In this example, the biaxial strain in the (001) plane is sought at which the minimum direct gap of ScZn2CuSe4 (I-42m) reaches 1.479 eV, within 0.009 eV. The question is answered by calculations with PBE in GPAW. For this question, the settings at which runs can be carried out are -3, -2, -1 and 0 %, and no others.

The first run is made at 0 %, and a value of 1.400 eV is obtained. The first run was made at an end of the range, and the value obtained was too low. Only the settings on one side therefore remain, so -2 % is tried next. It gives 1.547 eV. By a linear estimate through the last two points, about -1.1 % would be needed. The run is therefore made at -1 %, the nearest available setting, and gives 1.474 eV. The difference from the target, 1.479 eV, is now within the tolerance, so the search can be ended.